This brief seeks the share of Ca replaced by Mg that brings the formation energy of Ca4LiB3N6 (Im-3m) to −1.1157 eV/atom within 0.0200 eV/atom, using PBEsol in the unnamed plane-wave code. No settings other than 0, 25, 50, 75 and 100 % are available for calculation.

At 50 %, the first result is −1.0208 eV/atom. This is too high, and one run does not show which way to move, so a second run is made at 75 %. It gives −0.9281 eV/atom. A straight line through the last two runs reaches the target at about 24 %. The nearest available setting is 25 %, which gives −1.1144 eV/atom. That is close enough to −1.1157 eV/atom, and the search finishes here.